### Finding a target formation energy among crystals that contain vanadium

Among 11 crystals that contain vanadium, a formation energy of -0.660 eV/atom (tolerance 0.100 eV/atom) is sought. Each candidate is calculated in turn with r2SCAN using the unnamed plane-wave code.

The mean nearest-neighbour distance of each candidate is known from previous calculations:

| candidate | structure | mean nearest-neighbour distance (Å) |
|---|---|---|
| Nb2VNi | Ama2 | 2.5208 |
| V3Cu2 | I4/mmm | 2.5164 |
| Ca3VO4 | Pm-3m | 2.3353 |
| VRu3 | P6_3/mmc | 2.6121 |
| V2Ni | antifluorite | 2.4020 |
| TaV2MoGe2 | P4mm | 2.5642 |
| NaCa2V3O10 | P4/mmm | 1.9393 |
| VO2 | fluorite | 2.0399 |
| BiVO4 | I4_1/a | 1.8413 |
| ZrVSiC | P4/mmm | 2.3505 |
| Ta5V2SiC6 | R3m | 2.1942 |

In earlier results for crystals that contain vanadium, the formation energy is mostly higher when the mean nearest-neighbour distance is larger. This is used to choose the next candidate.

Starting with V2Ni gives a formation energy of 0.489 eV/atom. This is too high, so the next candidate has a smaller mean nearest-neighbour distance: Ta5V2SiC6, with 2.1942 Å. It gives -0.618 eV/atom. It matches the target of -0.660 eV/atom. Search complete after two runs.